We want to find the biaxial strain in the (001) plane at which ZrHfO4 (P-4m2) has a density of 8.500 g/cm³, give or take 0.020 g/cm³. To get there we run PBEsol calculations in Quantum ESPRESSO 7.5. The list of possible settings is short: -1.5, -0.75, 0, +0.75 and +1.5 %. Nothing outside that list can be run.

The first run is at 0 %, and it gives 8.405 g/cm³.

Here the physics tells us where to go: stretching a crystal usually lowers its density. Our value is too low, so we step to -0.75 % and get 8.503 g/cm³.

This is close enough to 8.500 g/cm³, and we can stop after two runs.